At what biaxial strain in the (111) plane does MgO (rock salt) attain a mean nearest-neighbour distance of 2.1169 Å, to within 0.0030 Å? Calculations with LAK in VASP are used to answer this. Within this study, a crystal can be evaluated at 0, +1.5, +3 and +4.5 % only.

At 0 %, the initial calculation yields 2.1003 Å.

The result up to this point is too low. Given that stretching a crystal usually moves its atoms apart, the setting +1.5 % is examined next. It gives 2.1180 Å.

This is within the tolerance around the target, and no further runs are needed. The search required two runs in total.

Interpolating between the calculated points, the setting for exactly 2.1169 Å is estimated at about +1.41 %.